Matching a prescribed ionisation energy within a set of films that contain gallium

Which of 11 films that contain gallium has an ionisation energy of 5.536 eV, within 0.050 eV? I calculate the ionisation energy candidate by candidate with SCAN in VASP 6.6.1. All structures used here had first been relaxed with PBEsol.

From earlier calculations I already have the band gap for every candidate:

```
candidate	crystal structure	film	band gap (eV)
Ga5In3Sb2N10(11-20)	–	8 Å, Sb at the surface	1.6
AlGa3AsP3(11-20)	R3m	9.7 Å	1.1
Ga3Sb2As(100)	I-4m2	4.2 Å	0.8
Ga2CuAgO4(11-20)	P-6m2	6.0 Å	0.7
GaInO3(100)	C2/m	19.0 Å	2.3
Al5GaSeC3S2(10-10)	–	10 Å, Ga at the surface	1.7
LaGaO3(100)	–	8 Å, O at the surface	3.1
Ga2Cu2Te3S(110)	–	8 Å, S at the surface	1.1
GaInN2(010)	Cm	6.7 Å	1.1
GaInSeS(100)	Pmn2_1	7.7 Å	1.4
Sc2AlGaN4(110)	P4/mmm	4.3 Å	0.7
```

In earlier results for films that contain gallium, the ones with a larger band gap have mostly shown a higher ionisation energy. This guides which candidate I try next.

My first calculation is for GaInSeS(100). It gives 5.967 eV. Since the result exceeds the target, I choose AlGa3AsP3(11-20), with a smaller band gap of 1.1 eV. It yields 5.523 eV. With this crystal the target is met, and I end the search after two runs.